**Finding the biaxial strain in the (010) plane that gives Si4Ge3Sn2C3 (Cm) a target volume per atom**

At which biaxial strain in the (010) plane does the volume per atom of Si4Ge3Sn2C3 (Cm) reach 16.8 Å³, within 0.1 Å³? We answer this with r2SCAN calculations in VASP 6.6.1. Only -2.4, -1.2, 0, +1.2 and +2.4 % can be chosen as settings for a run.

Our first calculation is at 0 %. It gives 17.1 Å³. So far the result is too high. We know that stretching a crystal usually gives it more volume, and this tells us which side to move to. The next setting is -2.4 %, and it gives 16.5 Å³. A linear estimate from the last two runs puts the target near -1.2 %. We run at -1.2 %, the closest available setting, and get 16.8 Å³. This matches the target of 16.8 Å³ within the tolerance, so the search stops after three runs.